One candidate at a time, MACE-MPA-0 calculations in MACE 0.3.16 give the formation energy of 11 crystals that contain hafnium, until one reaches -1.049 eV/atom within 0.100 eV/atom. Earlier calculations give the mean nearest-neighbour distance of each candidate:

| candidate | structure | mean nearest-neighbour distance (Å) |
|---|---|---|
| CaZrHfPbO6 | F-43m | 2.24 |
| ZrHf2NbO8 | I-42m | 2.02 |
| NaLaHf2O6 | Fm-3m | 2.22 |
| Hf4O | Pm-3m | 2.42 |
| Hf2Si | I4/mcm | 2.74 |
| SrHfNbPbO6 | F-43m | 2.23 |
| BaSrHfTiO6 | Cm | 2.17 |
| HfSi3O8 | R3m | 1.64 |
| Zr3HfO8 | P-42m | 2.07 |
| HfRuSi | half-Heusler | 2.61 |
| Ba3Hf2TiO9 | P-3m1 | 2.22 |

Earlier results for crystals that contain hafnium show that those with a larger mean nearest-neighbour distance mostly have a higher formation energy. This guides the choice among the candidates.

We begin with Hf2Si. Its formation energy comes out as -0.742 eV/atom.

Too high. The next candidate should have a smaller mean nearest-neighbour distance, so we take HfRuSi (2.61 Å). Its result is -0.461 eV/atom.

Against the rule of thumb, HfRuSi lies further from the target. Other factors than the mean nearest-neighbour distance play a part, and we go on. To lower the result, we choose Hf4O, whose mean nearest-neighbour distance of 2.42 Å is smaller. The calculation gives -1.114 eV/atom.

This result lies within the tolerance, which identifies the crystal being searched for.